At which thickness of a film with (100) faces does the surface energy of WO2 (rutile) reach 1.54 J/m², to within 0.01 J/m²? Calculations with PBE in GPAW can answer that. Not every setting is open to calculation. Runs can be carried out at 7.5, 10, 12.5 and 15 Å only.

A first calculation is made at 12.5 Å. It returns 1.46 J/m². With the value too low and no direction yet known, the next calculation goes to 15 Å. It returns 1.43 J/m². The last step went the wrong way, so the next run is on the other side, at 10 Å. It gives 1.49 J/m². Heading the right way but not yet there, the next calculation goes on to 7.5 Å. It returns 1.54 J/m². Done: 7.5 Å gives 1.54 J/m², which meets the target after four runs.

For reference, the following table collects each run from the account above, in the order it was done.

| thickness (Å) | surface energy (J/m²) |
|---|---|
| 12.5 | 1.46 |
| 15 | 1.43 |
| 10 | 1.49 |
| 7.5 | 1.54 |